**Finding the biaxial strain in the (001) plane that gives Fe2CoNi (P4/mmm) a chosen mean nearest-neighbour distance**

The question here is at which biaxial strain in the (001) plane the mean nearest-neighbour distance of Fe2CoNi (P4/mmm) comes to 2.463 Å, to within 0.001 Å. Calculations with PBEsol in Quantum ESPRESSO are used to find it. Only the following settings can be computed: 0, +1, +2 and +3 %.

Our starting point is +3 %. There the result is 2.450 Å. Since the first run sat at an extreme setting and gave too low a value, only one direction is left to search. The next run used +2 %. It gave 2.454 Å. If we draw a straight line through the last two results, it meets the target near -0.2 %. We therefore run at 0 %, the closest available setting, and obtain 2.463 Å. With this, the target of 2.463 Å is met within the tolerance, and we stop.